You wanted to know at which share of In replaced by Al Ga3InN4 (Cm) has a band gap of 1.5 eV, to within 0.1 eV. I ran rev-vdW-DF2 in CP2K at several settings to find out. The crystal structures were relaxed with PBEsol before these calculations. Runs are possible at 0, 33.3, 66.7 and 100 % and at no setting in between.

First I tried 100 % and got 2.4 eV. After the first result came back too high at an end of the range, the search could only go one way. 33.3 % was next in line and returned 1.5 eV. With that, the target of 1.5 eV is met within the tolerance, and the search is done.